A chosen ionisation energy sought among films with (100) faces

Calculations with HSE06 in VASP were used to find, among 16 films with (100) faces, one whose ionisation energy is 8.6 eV, within 0.2 eV. One candidate was calculated at a time. Before these calculations, the structures were relaxed with PBEsol. Earlier calculations have already provided the band gap of every candidate. These values are listed here:

```
candidate        crystal structure                    film  band gap (eV)
ZrSe2(100)                  P2_1/c                  19.2 Å           0.91
TiGeO4(100)                   Cmmm                   9.6 Å           2.67
Ca4P2O(100)                 I4/mmm                   4.5 Å           1.55
SiO2(100)                   Pna2_1                  12.7 Å           4.03
SrZnAsF(100)                     –  8 Å, As at the surface           1.76
PbSnS2(100)                   C2/m                  20.6 Å           0.90
Al3As2P(100)                 I-4m2                   6.0 Å           0.90
CdPbS2(100)                 Pmn2_1                   5.8 Å           1.40
Al4GaAs5(100)                  I-4                  13.5 Å           1.09
Al5As4P(100)                 I-4m2                   8.0 Å           1.83
CdCu2GeSe4(100)              I-42m                  14.3 Å           1.41
GeSnO4(100)                   Cmmm                   9.7 Å           2.02
CuAgS(100)                    Cmcm                   7.8 Å           2.52
In2Te5(100)                   I4/m                  12.0 Å           1.68
Pb3TeSeS(100)                 I4mm                   8.7 Å           1.23
Pb2SeS(100)                 Pmn2_1                   8.6 Å           1.58
```

Among films with (100) faces, earlier results indicate that the ionisation energy is mostly higher where the band gap is larger. This served as a guide in the search.

For Al4GaAs5(100), the first candidate, the ionisation energy came out as 5.3 eV. To bring the result up, TiGeO4(100) was taken next, as its band gap of 2.67 eV is larger. It gave 8.6 eV. The target of 8.6 eV is met within the tolerance, so this crystal is the one that was sought.